# Which biaxial strain in the (001) plane yields the wanted mean nearest-neighbour distance in Si3Ge4C (Cm)

At what biaxial strain in the (001) plane does the mean nearest-neighbour distance of Si3Ge4C (Cm) reach 2.147 Å, within 0.002 Å? Calculations with r2SCAN in VASP answer this. Runs are possible only at -3.6, -2.4, -1.2 and 0 %.

The first run, at 0 %, gives 2.181 Å. The result is too high, and stretching a crystal usually moves its atoms apart. So −1.2 % is the next setting. It yields 2.170 Å. The linear estimate from the last two runs is about −3.7 %. We take −3.6 %, the nearest available, and obtain 2.147 Å. This is within the tolerance. The search ends.